# Density of AlN (zinc blende) as a function of share of Al replaced by Sc

Goal of this search: a density of 3.366 g/cm³ for AlN (zinc blende), with a tolerance of 0.007 g/cm³. The setting varied is share of Al replaced by Sc. Calculations use HSE06 in the unnamed code. We may pick from 0, 25, 50, 75 and 100 %. No other setting can be run.

Run one is at 100 %. It yields 3.404 g/cm³. The first run used the setting at one end of the range. Its result was too high. Only settings on one side remain, so 75 % comes next. It gives 3.392 g/cm³. Next comes a linear estimate. The last two runs point to about 21 %. At 25 %, the closest setting, the result is 3.327 g/cm³. Draw a straight line through the last two results. It hits the target at about 55 %. We run the nearest setting, 50 %, and get 3.367 g/cm³. It meets the tolerance. In total the search took four runs.

Below, the same runs are shown as a table, from first to last.

<table>
<tr><th>share replaced (%)</th><th>density (g/cm³)</th></tr>
<tr><td>100</td><td>3.404</td></tr>
<tr><td>75</td><td>3.392</td></tr>
<tr><td>25</td><td>3.327</td></tr>
<tr><td>50</td><td>3.367</td></tr>
</table>